### Progress report: searching crystals that contain magnesium for a given mean nearest-neighbour distance

Among 11 crystals that contain magnesium, I am looking for one with a mean nearest-neighbour distance of 2.6815 Å, within 0.0300 Å. I calculate the mean nearest-neighbour distance one candidate at a time with MACE-MPA-0 in MACE. The following table lists the known mean atomic mass for each candidate.

<table>
<tr><th>candidate</th><th>mean atomic mass (u)</th></tr>
<tr><td>MgZn2Se3 (P-3m1)</td><td>65.3</td></tr>
<tr><td>MgZn3O4 (P3m1)</td><td>35.6</td></tr>
<tr><td>MgSnCS (R3m)</td><td>46.8</td></tr>
<tr><td>MgSnO2 (P3m1)</td><td>43.8</td></tr>
<tr><td>Mg3ZnO4 (P-6m2)</td><td>25.3</td></tr>
<tr><td>MgHgTeSe (P3m1)</td><td>107.9</td></tr>
<tr><td>La2MgTiO6 (R-3)</td><td>44.6</td></tr>
<tr><td>Mg3Cu3As4 (P-43m)</td><td>56.3</td></tr>
<tr><td>LiMg6InO8 (P4/mmm)</td><td>24.7</td></tr>
<tr><td>Mg3ZnO4 (Pm-3m)</td><td>25.3</td></tr>
<tr><td>MgCd2N2 (I4/mmm)</td><td>55.4</td></tr>
</table>

For crystals that contain magnesium, the mean nearest-neighbour distance is mostly larger where the mean atomic mass is higher, according to earlier results. This guided my choice. First I calculated MgCd2N2, and the mean nearest-neighbour distance is 2.1473 Å. The value is below the target. I therefore chose MgZn2Se3, with its higher mean atomic mass of 65.3 u, and got 2.6901 Å. This crystal is the one that matches the target of 2.6815 Å, so the search is complete.